From 13 crystals that contain germanium, a crystal is to be identified whose minimum direct gap is 5.27 eV, within 0.20 eV. The minimum direct gap is obtained one candidate at a time from LAK calculations in VASP. The table below lists the volume per atom of each candidate, as obtained in earlier calculations.

```
candidate           volume per atom (Å³)
CsGeF3 (R3c)                        21.0
ZrGe2SnO6 (P4/mmm)                  13.8
ZrHf2GeO8 (P-42m)                   10.9
Si2GeSn (P-4m2)                     25.1
Ca2LaGeP (P4mm)                     33.8
HfGeO4 (I4_1/a)                     10.6
TiGe (zinc blende)                  26.3
Zr2SiGeO8 (C2/m)                    10.9
Si5Ge3 (P3m1)                       21.7
SiGe3O8 (C2/m)                       9.0
GeSnO4 (P-42_1m)                    10.9
Si5Ge4Sn (R3m)                      23.3
GeO2 (Pa-3)                          8.8
```

Among crystals that contain germanium, the minimum direct gap has in earlier results mostly fallen as the volume per atom rises, and the search is guided accordingly.

The search begins with Ca2LaGeP. Its minimum direct gap is calculated to be 0.45 eV.

To raise the result, the search moves to a smaller volume per atom: HfGeO4, with 10.6 Å³, gives 5.16 eV.

This lies within the tolerance, and the crystal is accordingly the one sought.